The question is which of 12 silver-doped crystals has a substitution energy of 3.669 eV, within 0.200 eV. The substitution energy is calculated with PBEsol in VASP 6.6.1, one candidate at a time.

For reference, the table gives the distance to the site's neighbours of all candidates. The numbers are from earlier calculations.

| candidate | crystal structure | defect | mean distance to neighbours (Å) |
|---|---|---|---|
| LaInAu | P-62m | Ag-doped, cell of 27 atoms | 2.9808 |
| Si3GeO8 | Immm | Ag-doped, cell of 36 atoms | 1.9941 |
| SnPb | R-3m | Ag-doped, cell of 32 atoms | 3.2782 |
| MgZnGeSnO6 | R3 | Ag-doped, cell of 40 atoms | 2.2477 |
| PtS | P4_2/mmc | Ag-doped, cell of 32 atoms | 2.4183 |
| Mg2ZnO3 | P-3m1 | Ag-doped, cell of 24 atoms | 2.2481 |
| Co | Fd-3m | Ag-doped, cell of 24 atoms | 2.7623 |
| ZnCd3Se2S2 | P3m1 | Ag-doped, cell of 32 atoms | 2.5539 |
| MgCdS2 | P3m1 | Ag-doped, cell of 36 atoms | 2.4775 |
| TiFe | CsCl type | Ag-doped, cell of 32 atoms | 2.6224 |
| LiSiNO | Pca2_1 | Ag-doped, cell of 32 atoms | 2.2399 |
| Al2CdSe4 | I-4 | Ag-doped, cell of 35 atoms | 2.5795 |

For silver-doped crystals, earlier data link distance to the site's neighbours and substitution energy in opposite directions. A larger distance to the site's neighbours mostly comes with a lower substitution energy. The search follows this link.

The search starts with Ag-doped ZnCd3Se2S2. The result is 1.686 eV. The value falls short of the target. The search moves to a smaller distance to the site's neighbours. Ag-doped MgZnGeSnO6 has 2.2477 Å and gives 6.751 eV. By a straight line through the last two results, the target lies near a distance to the site's neighbours of 2.4340 Å. The next candidate is Ag-doped PtS, with 2.4183 Å. It gives 1.179 eV. A straight line through the last two results puts the target at a distance to the site's neighbours of about 2.3421 Å. Of the crystals left, Ag-doped Mg2ZnO3 comes nearest, with 2.2481 Å. It gives 3.663 eV. This matches the target of 3.669 eV within the tolerance. The search ends with this crystal.